We look for the thickness of a film with (010) faces that brings the ionisation energy of ZrTiPb2O6 (Amm2) to 4.917 eV, with a tolerance of 0.020 eV. Each run uses PBE in Quantum ESPRESSO 7.5. For this task, you pick your runs from 4, 8, 12 and 16.1 Å and from nothing else.

The search begins at 16.1 Å, which gives 5.306 eV. The first value is too high, and the setting behind it already lies at the edge of the range. The remaining candidates all lie on one side, and 12 Å comes next. It yields 5.292 eV. The direction is right and the step too small. A run at 4 Å, further on, gives 4.921 eV. That meets the target within the tolerance. The search ends here, after three runs.